To find the biaxial strain in the (001) plane that brings the isotopically pure lattice thermal conductivity at 300 K of ZnS (zinc blende) to 54.28 W/(m K) (tolerance 0.60 W/(m K)), we ran a series of PET-OMAD-S calculations in UPET. Only the settings -1, 0, +1 and +2 % are accessible in the present set of runs.

At 0 %, the initial calculation yields 52.27 W/(m K).
This is too low. Since one run does not show which direction to take, a second run was made at +1 %, giving 49.60 W/(m K).
At -1 %, the setting closest to the linear estimate of -0.8 %, the result is 55.41 W/(m K).
The search ended without a match. Although the target of 54.28 W/(m K) falls between the results for -1 % and 0 %, which are adjacent settings, both lie outside the tolerance. Of the two, -1 % comes closest (55.41 W/(m K)). A straight line between them reaches the target at roughly -0.6 %.